# AlCuTe2 (P3m1): mean nearest-neighbour distance against biaxial strain in the (0001) plane

Aim: find the biaxial strain in the (0001) plane at which AlCuTe2 (P3m1) has a mean nearest-neighbour distance of 2.540 Å, within 0.001 Å, using PBEsol in GPAW 26.7.0. Calculations can be done at -3, -2, -1 and 0 % and at no other settings.

First run at 0 %: 2.550 Å. The value so far is too high. Since stretching a crystal usually moves its atoms apart, the next run uses −2 %, which gives 2.530 Å.

The linear estimate from the last two runs is about −1.0 %, so the next run is at −1 %, the nearest setting: 2.540 Å. This meets the target of 2.540 Å within tolerance, and no further runs are needed.